The aim here is to find the share of Sr replaced by Mg at which SrO (rock salt) has a shear modulus of 59.4 GPa, within 1.0 GPa. The shear modulus was calculated with PBEsol in VASP 6.6.1. The setting can take only the values 0, 25, 50 and 75 %, and no other values were available for the calculations.

The first run, at 50 %, gives 74.0 GPa.

The value is above the target. Since one run alone cannot tell us which way to go, we tried 25 % next and obtained 65.5 GPa.

A straight line through the last two runs reaches the target at about 7 %. The nearest available setting is 0 %, which gives 60.0 GPa.

This is within the tolerance of the target, and the search ends here.

Each run mentioned in the text appears in the table below, arranged in the order of calculation.

```
share replaced (%)  shear modulus (GPa)
50                                 74.0
25                                 65.5
0                                  60.0
```